Finding the pressure at which NiCl2 (R-3m) has a desired lattice parameter c

The aim was to find the pressure at which NiCl2 (R-3m) attained a lattice parameter c of 16.045 Å within 0.050 Å. Calculations were performed with PBE+D3(BJ) in VASP. Only the settings 0, 1.5, 3 and 4.5 GPa were available for the calculations.

At 0 GPa, the initial run resulted in 17.078 Å.

It is known that pressure usually shortens the lattice parameters. As the current value was too high, 3 GPa was tried next and yielded 16.177 Å.

The previous step moved toward the target without reaching it. A run further along, at 4.5 GPa, yielded 15.930 Å.

No setting satisfied the tolerance. The target of 16.045 Å fell between the results for 3 GPa and 4.5 GPa, which are neighbours among the available settings. 4.5 GPa gave the nearest value, 15.930 Å. A straight-line interpolation between the two results reached the target at about 3.8 GPa.

All runs described above are listed below in the order in which they were carried out.

| pressure (GPa) | c (Å) |
|---|---|
| 0 | 17.078 |
| 3 | 16.177 |
| 4.5 | 15.930 |